Pressure needed for a given lattice parameter a in TiMoS4 (P-6m2)

We search for the pressure that brings the lattice parameter a of TiMoS4 (P-6m2) to 3.1584 Å. The tolerance is 0.0030 Å. All runs use PBE+D3(BJ) in VASP. We can run at 0, 2, 4 and 6 GPa. No other settings are possible.

We start at 0 GPa. The result is 3.2169 Å.

So far the result is too high. Since pressure usually shortens the lattice parameters, the next run uses 4 GPa. The result is 3.1780 Å.

A straight line through the last two runs reaches the target at about 6.0 GPa. The nearest available setting is 6 GPa. It gives 3.1603 Å.

This falls within the tolerance of the target value, 3.1584 Å. The search ends after three runs.